### Selecting from crystals that contain calcium by formation energy

Which of 15 crystals that contain calcium has a formation energy of -1.2059 eV/atom, within 0.1000 eV/atom? The formation energy is calculated with PBE in VASP, one candidate at a time. The mean nearest-neighbour distance of each candidate, known from earlier calculations:

```json
[
  {"candidate": "Ca2VTeO6", "structure": "C2/m", "mean nearest-neighbour distance (Å)": 2.0571},
  {"candidate": "CaHgSnSe3", "structure": "P-6", "mean nearest-neighbour distance (Å)": 2.7841},
  {"candidate": "CaAu5", "structure": "F-43m", "mean nearest-neighbour distance (Å)": 2.9346},
  {"candidate": "CaZrSO2", "structure": "P4/mmm", "mean nearest-neighbour distance (Å)": 2.3339},
  {"candidate": "CsRbCa2Y2Te6", "structure": "Amm2", "mean nearest-neighbour distance (Å)": 3.1455},
  {"candidate": "Ca3Ag", "structure": "Cu3Au type", "mean nearest-neighbour distance (Å)": 3.5797},
  {"candidate": "CaHfPN", "structure": "R3m", "mean nearest-neighbour distance (Å)": 2.4468},
  {"candidate": "RbCaScN2", "structure": "P-4m2", "mean nearest-neighbour distance (Å)": 2.4848},
  {"candidate": "BaCaTiNbO6", "structure": "P4mm", "mean nearest-neighbour distance (Å)": 2.1385},
  {"candidate": "CaPd", "structure": "CsCl type", "mean nearest-neighbour distance (Å)": 3.0655},
  {"candidate": "Ca2Zn3O5", "structure": "Immm", "mean nearest-neighbour distance (Å)": 2.0924},
  {"candidate": "Ca2Hg3Si", "structure": "R-3m", "mean nearest-neighbour distance (Å)": 3.1166},
  {"candidate": "Ca2SnPbO6", "structure": "P4/mmm", "mean nearest-neighbour distance (Å)": 2.2167},
  {"candidate": "BaCaV2O6", "structure": "P4/mmm", "mean nearest-neighbour distance (Å)": 2.0791},
  {"candidate": "CaSeO4", "structure": "F-43m", "mean nearest-neighbour distance (Å)": 1.9037}
]
```

Among crystals that contain calcium, a larger mean nearest-neighbour distance has mostly gone with a higher formation energy in earlier results, and the choice follows this.

For RbCaScN2, the first candidate, the result is -0.6028 eV/atom. Too high, so next is BaCaTiNbO6, with its smaller mean nearest-neighbour distance (2.1385 Å). It comes out at -2.9722 eV/atom. Joining the last two results by a straight line points to a mean nearest-neighbour distance of about 2.3967 Å. Among the rest, CaHfPN, at 2.4468 Å, is closest. Its result is -1.2842 eV/atom. The match to -1.2059 eV/atom identifies this crystal as the one sought. Three runs were made in all.